The task: find the biaxial strain in the (0001) plane that gives AlBAsN (R3m) an elastic constant C12 of 103.7 GPa, within 2.0 GPa. We use PBEsol in Quantum ESPRESSO 7.5. The available runs use -3, -2, -1 and 0 %, and nothing lies in between.

The search begins at 0 %, which gives 72.8 GPa. The search starts at the end of the available range, but the value there is too low. As a result, every remaining candidate lies on one side, and −1 % comes next. It yields 85.0 GPa. A linear estimate gives about −2.5 %. Since −3 % is the nearest available setting, we run it and get 107.4 GPa. The target lies between the results at −3 % and −1 %, so the next run is at −2 %, between them. It gives 97.9 GPa. The search ends without a setting that fits. The results for the neighbours −3 % and −2 % enclose the target of 103.7 GPa, but each misses it by more than the tolerance. The best available choice is −3 %, which gives 107.4 GPa, while a straight line between the two points reaches 103.7 GPa at about −2.6 %.